We sought, among 12 crystals of space group P3m1, one with a maximum zone-centre phonon frequency without LO shift of 318.9 cm⁻¹, within 8.0 cm⁻¹. The maximum zone-centre phonon frequency without LO shift was calculated for one candidate at a time, using r2SCAN+D3(BJ) in GPAW 26.7.0.

The bulk modulus of each candidate, known from earlier calculations, is listed in the following table.

```
candidate   bulk modulus (GPa)
GaIn3Se4                  27.6
LaInTe3                   27.2
Al4Se3S                   31.6
Mg3HgSe2S2                55.7
ZnHg2Te2S                 47.4
In4Se3S                   28.9
Zn3HgSe2S2                68.1
AlGaInP3                  84.2
LaAlTe3                   26.3
Zn4TeS3                   71.4
GaIn3Te4                  22.5
AlGaInSb3                 52.3
```

In earlier results for crystals of space group P3m1, those with a higher bulk modulus were mostly found to have a higher maximum zone-centre phonon frequency without LO shift, and the candidates were selected accordingly.

We began with ZnHg2Te2S, whose maximum zone-centre phonon frequency without LO shift comes out as 260.1 cm⁻¹. With the value below the target, we turned to Zn3HgSe2S2, whose bulk modulus is higher at 68.1 GPa, giving 334.3 cm⁻¹. Next, Mg3HgSe2S2 was chosen for its lower bulk modulus of 55.7 GPa, since the previous value was too high. It yields 375.2 cm⁻¹. Contrary to expectation, Mg3HgSe2S2 brought the result further away. Other factors besides the bulk modulus play a role, and the search goes on. With the value above the target, we turned to AlGaInSb3, whose bulk modulus is lower at 52.3 GPa, giving 324.4 cm⁻¹. With this result within the tolerance, the crystal meets the target of 318.9 cm⁻¹, and no further candidates were examined.